Target: a band gap of 4.791 eV ± 0.007 eV for SrZr2PbO6 (Pmm2). Parameter varied: pressure. Method: HSE06@PBE, GPAW. Geometries were taken from a prior relaxation with PBE. Calculations can be carried out at the following settings only: 0, 2.5, 5 and 7.5 GPa.

The first run is made at 7.5 GPa and gives 4.840 eV.

The first run used an end setting of the range and its result was too high, so only settings on one side remain. The next is 2.5 GPa, which gives 4.768 eV.

A straight line through the last two runs reaches the target at about 4.1 GPa. The nearest available setting is 5 GPa, which gives 4.804 eV.

The search ends without a match. Settings 2.5 GPa and 5 GPa are adjacent, and their results bracket the target of 4.791 eV, yet both fall outside the tolerance. The closest is 5 GPa, giving 4.804 eV. Linear interpolation between them places the target at about 4.1 GPa.

All calculations performed are summarised in the following table, in chronological order.

```
pressure (GPa)  band gap (eV)
7.5                     4.840
2.5                     4.768
5                       4.804
```